For Hf4WSi5 (R-3m), the question is which pressure gives a mean nearest-neighbour distance of 2.5931 Å within 0.0030 Å. Each run is an r2SCAN calculation in the unnamed code. The answer is limited to the computed settings, which are 0, 3, 6 and 9 GPa.

A first calculation at 0 GPa yields 2.6208 Å.

The current result is too high, and pressure usually brings the atoms closer together. The search therefore moves to 6 GPa. This gives 2.5855 Å.

With the target between the values at 0 GPa and 6 GPa, 3 GPa is tried next and gives 2.6023 Å.

Between the neighbouring settings 3 GPa and 6 GPa, the result crosses the target of 2.5931 Å, but both values miss the tolerance. Closest is 6 GPa, giving 2.5855 Å. A straight line through the two results meets the target at roughly 4.6 GPa.